Among 12 crystals of space group C2/m, find one with a transverse speed of sound of 4.669 km/s to within 0.100 km/s. Each candidate needs its own PET-OMAD-S calculation in UPET 0.3.1. From earlier calculations we have the volume per atom of all candidates. The table lists them.

| candidate | volume per atom (Å³) |
|---|---|
| Mg3Sb2 | 25.70 |
| Sc5In2N7 | 11.55 |
| Cu6Pt | 11.95 |
| Sn4Te2SeS | 27.84 |
| Pb6Te5Se | 32.57 |
| HfMo3N4 | 10.26 |
| NbMoSi4 | 13.84 |
| Zr2Nb4C3 | 14.70 |
| Hf6C5 | 13.43 |
| Sc2Al2InN5 | 10.30 |
| CdSn5S6 | 23.02 |
| SnPb3Te2Se2 | 30.28 |

We use a rule from earlier results for crystals of space group C2/m. A larger volume per atom usually comes with a lower transverse speed of sound. This guides the choice. Start with SnPb3Te2Se2. The calculated transverse speed of sound is 1.685 km/s. This is below the target. Next comes Cu6Pt, whose volume per atom is smaller: 11.95 Å³. It gives 2.062 km/s. A smaller volume per atom should bring the value up. So we try Sc2Al2InN5, at 10.30 Å³. The result is 5.131 km/s. The result is above the target. We move to Sc5In2N7, with a larger volume per atom of 11.55 Å³. Its result is 4.638 km/s. The search ends here. This crystal is the one.